**Matching a target maximum zone-centre phonon frequency without LO shift within elemental crystals**

This section searches 8 elemental crystals for a maximum zone-centre phonon frequency without LO shift of 194.1 cm⁻¹, with a tolerance of 5.0 cm⁻¹. The maximum zone-centre phonon frequency without LO shift is calculated for each candidate in turn, with HSE06 in the unnamed plane-wave code.

Earlier calculations provide the mean nearest-neighbour distance for all candidates, shown in the table.

| candidate | mean nearest-neighbour distance (Å) |
|---|---|
| Ir (hcp) | 2.70 |
| Sn (diamond) | 2.84 |
| Ti (P6/mmm) | 2.69 |
| Te (P3_121) | 2.79 |
| Ti (hcp) | 2.87 |
| Bi (R-3m) | 3.06 |
| C (diamond) | 1.54 |
| Sn (I4_1/amd) | 3.04 |

For elemental crystals, earlier results suggest that the maximum zone-centre phonon frequency without LO shift is mostly lower where the mean nearest-neighbour distance is larger. The choice of candidates follows this trend.

The search starts with Ti (P6/mmm), whose maximum zone-centre phonon frequency without LO shift comes out as 250.9 cm⁻¹. That is too high, so a crystal with a larger mean nearest-neighbour distance comes next: Te, whose mean nearest-neighbour distance is 2.79 Å. It gives 157.4 cm⁻¹. Joining the last two results with a straight line points to a mean nearest-neighbour distance of roughly 2.75 Å. Of those left, Ir, at 2.70 Å, is nearest. It gives 193.2 cm⁻¹. This is the crystal the search was looking for, found after three runs.